Ga3Sb2As (Cmc2_1): setting the lattice parameter b by share of Sb replaced by P

Calculations in MACE with MACE-MPA-0+D3(BJ) are used here. They should find the share of Sb replaced by P at which Ga3Sb2As (Cmc2_1) reaches a lattice parameter b of 20.3094 Å, within 0.0800 Å. We may pick from 0, 25, 50, 75 and 100 %. No other setting can be run.

First try: 75 %. This gives 20.7360 Å. Too high, then. With one run, the direction is not yet clear. We try 25 % next and get 21.5165 Å. The change went the wrong way. So the next run is at 100 %. The result is 20.3108 Å. The result matches 20.3094 Å within the tolerance. We stop here.

For reference, every run is listed below in sequence.

| share replaced (%) | b (Å) |
|---|---|
| 75 | 20.7360 |
| 25 | 21.5165 |
| 100 | 20.3108 |